### Finding a chosen maximum zone-centre phonon frequency without LO shift among crystals of four elements

Which of 14 crystals of four elements has a maximum zone-centre phonon frequency without LO shift of 938.2 cm⁻¹, within 20.0 cm⁻¹? The maximum zone-centre phonon frequency without LO shift is calculated for one candidate at a time. The calculations use PET-OMat-S+D3(BJ) in UPET.

We start from known values. Earlier calculations give the mean nearest-neighbour distance of all candidates, listed here.

```
candidate     structure  mean nearest-neighbour distance (Å)
K4PbTeC             R3m                               2.9470
Li2ZrWO6             R3                               1.9593
CaMg2BiP           P3m1                               2.7369
AlBAsN            P-6m2                               1.8769
BeCd2Te2Se         P3m1                               2.5211
BiSbSe2I2        Pmn2_1                               2.8734
In7Sb3As3P           P1                               2.6588
VReMo2S8           Imm2                               2.3707
YGa2InN4            I-4                               2.0319
GaIn5Te2Se4          Cm                               2.6667
AlInAsN3           P2_1                               1.9125
Ti2Sn3Se5S5          Cm                               2.5397
ScAgTeS      I2_12_12_1                               2.5455
Al8Te4Se3S         P3m1                               2.5356
```

For crystals of four elements, earlier results link two properties. When the mean nearest-neighbour distance is larger, the maximum zone-centre phonon frequency without LO shift is mostly lower. The search follows this trend. In7Sb3As3P is calculated first. The result is 297.9 cm⁻¹. That is too low. So the next crystal should have a smaller mean nearest-neighbour distance. The choice is AlBAsN, with a mean nearest-neighbour distance of 1.8769 Å. It gives 941.7 cm⁻¹. This meets the target. The crystal is AlBAsN, with 941.7 cm⁻¹.